Target: a density of 3.858 g/cm³ for SiGe (wurtzite), within 0.007 g/cm³. Setting varied: strain along [11-20] under uniaxial stress. Method: vdW-DF-C09 in SIESTA. The data set covers -4.5, -3, -1.5 and 0 % and no other settings.

At -1.5 %, the first run gives 3.873 g/cm³.

The value so far is too high. Since stretching a crystal usually lowers its density, the next run uses 0 %. It gives 3.836 g/cm³. The search ends without a match. The target, 3.858 g/cm³, falls between the results for -1.5 % and 0 %. These are neighbouring settings, but neither is close enough. -1.5 % comes closest, at 3.873 g/cm³. Linear interpolation puts the target near -0.9 %.